## Identifying, among crystals of space group Imm2, a crystal with a specified maximum zone-centre phonon frequency without LO shift

The aim here is to identify, among 13 crystals of space group Imm2, a crystal whose maximum zone-centre phonon frequency without LO shift equals 301.4 cm⁻¹ within 8.0 cm⁻¹. Candidates are calculated one after another with PBEsol in CP2K. Known values of the mean atomic mass for all candidates are collected in the table below.

| candidate | mean atomic mass (u) |
|---|---|
| In3Sb2As | 110.48 |
| Si2PbC3 | 49.90 |
| In3Sb2P | 103.16 |
| GaIn2As2P | 80.03 |
| RbLiGe2 | 59.42 |
| GaSb2As2P | 82.34 |
| AlIn2SbAs2 | 88.04 |
| Cu2GeSe2S | 64.95 |
| Cd2HgSeS2 | 94.75 |
| KLiGe2 | 47.82 |
| AlIn2As2P | 72.91 |
| CsLiGe2 | 71.28 |
| Zn3Te2Se | 88.39 |

The choice is guided by a trend in earlier results for crystals of space group Imm2: those with a higher mean atomic mass mostly show a lower maximum zone-centre phonon frequency without LO shift. KLiGe2 is calculated first and gives 314.1 cm⁻¹. This result is too high, so a crystal with a higher mean atomic mass is taken next: Si2PbC3, with a mean atomic mass of 49.90 u. It gives 842.7 cm⁻¹. Against the expected tendency, Si2PbC3 lies further from the target than before. The mean atomic mass evidently does not determine the outcome on its own, and the search proceeds. To lower the result, the search moves to a higher mean atomic mass, selecting In3Sb2As (110.48 u). The value obtained is 208.7 cm⁻¹. On a linear estimate, the target should be met at a mean atomic mass near 101.62 u. In3Sb2P, with a mean atomic mass of 103.16 u, is the nearest of the remaining crystals and gives 301.0 cm⁻¹. This crystal is therefore the one sought, and the search ends.